**Search over pressure for a target band gap in BeS (zinc blende)**

Calculations with HSE06@PBE in GPAW 26.7.0 serve to locate the pressure at which BeS (zinc blende) reaches a band gap of 3.918 eV, within 0.010 eV. Before these calculations, all structures were relaxed with PBEsol. The available settings were limited to 0, 3, 6, 9 and 12 GPa.

The first run, at 0 GPa, gives 4.069 eV.

A value above the target came from the very first run, which used an extreme setting. Only the settings on the opposite side are left, and 3 GPa is tried next, giving 4.004 eV.

Linear estimation from the last two runs gives about 7.0 GPa. At 6 GPa, the closest setting available, the result is 3.941 eV.

The last step went the right way but not far enough, so the next run is at 12 GPa, further on. It gives 3.820 eV.

Since the results at 6 GPa and 12 GPa bracket the target, 9 GPa is tried next and gives 3.880 eV.

Between 6 GPa and 9 GPa, two neighbouring settings, the result passes through 3.918 eV, but neither one lies within the tolerance. The nearest result is 3.941 eV for 6 GPa. A straight line between them would reach the target at roughly 7.1 GPa.